The aim here is to find the isotropic strain for which In2S3 (corundum) has a shortest interatomic distance of 2.570 Å, within 0.002 Å, using PBEsol calculations in the unnamed code. Runs are limited to 0, +0.42, +0.62 and +5.27 %, and no intermediate settings are available.

Starting at 0 %, we obtain 2.558 Å. So far the value is too low. It is known that stretching the lattice lengthens the bonds. The search therefore moves to +0.62 %, which gives 2.576 Å. Drawing a straight line through the two most recent points gives about +0.41 % for the target. The closest setting we can use is +0.42 %, and it yields 2.570 Å. The target value is thus reached within the tolerance, and the search ends at this point.